Task: find the thickness of a film with (100) faces at which the mean nearest-neighbour distance of CaLi2SiO4 (I-42m) reached 1.8160 Å, within 0.0001 Å. Calculations were run with MACE-MPA-0 in MACE. The runs were limited to 5, 7.5, 10 and 12.6 Å. No other settings were possible.

Run 1 was made at 7.5 Å and gave 1.8117 Å.
Since the value was too low and one run gave no direction, the next run was placed at 5 Å. Result: 1.8018 Å.
Stepping the wrong way had made things worse, so 10 Å, on the opposite side, was tried next and gave 1.8157 Å.
Since the last step had not gone far enough, the next run went further, to 12.6 Å, and gave 1.8160 Å.
That met the target within the tolerance. The search was closed after four runs.